For PtTe2 (P-3m1), the pressure is to be brought to −1.2 GPa, within 0.2 GPa, by varying the biaxial strain in the plane normal to [001]. Calculations with PBEsol in the unnamed code supply the values. Only the settings -3, -2.5, -2, -1, -0.5, +0.5, +1, +1.5, +2.5 and +3 % can be computed.

At −1 %, the starting point, the result is 1.2 GPa. The value so far is too high. Since stretching a crystal lowers the pressure in it, the next setting is +0.5 %. It gives −0.6 GPa. A linear estimate from the last two results puts the target near +1.00 %. The closest setting available, +1 %, gives −1.2 GPa. This is within the tolerance, and the search ends.